Target: a mean nearest-neighbour distance of 2.5537 Å for GdAgS2 (R3m), within 0.0020 Å. Setting varied: biaxial strain in the (0001) plane. Each run is calculated with PBE in VASP 6.6.1. The workflow accepts -3.6, -2.4, -1.2 and 0 % as settings and no others.

The search starts at −1.2 %, where the result is 2.5695 Å.

It is known that stretching a crystal usually moves its atoms apart. As the value so far is too high, −3.6 % is the appropriate next setting. It yields 2.5375 Å.

From the last two runs, a linear estimate places the target at about −2.4 %. At −2.4 %, the nearest setting available, the result is 2.5533 Å.

The result matches the target 2.5537 Å within the tolerance, so no further runs are needed.